For Be (hcp), the product of resistivity and mean free path should reach 19.7 ×10⁻¹⁶ Ω m², within 0.1 ×10⁻¹⁶ Ω m². The biaxial strain in the (10-10) plane needed is found with r2SCAN in the unnamed plane-wave code. The choice is limited to -1.5, -0.75, 0, +0.75 and +1.5 %, since runs are possible only there.

The search starts at +1.5 %, which gives 20.4 ×10⁻¹⁶ Ω m².

At the first setting, which lies at one end of those available, the value is too high. It follows that the next candidate is 0 %. This run gives 19.1 ×10⁻¹⁶ Ω m².

A straight line through the last two runs reaches the target at about +0.69 %. The nearest available setting, +0.75 %, gives 19.7 ×10⁻¹⁶ Ω m².

This is within the tolerance, so the search ends after three runs.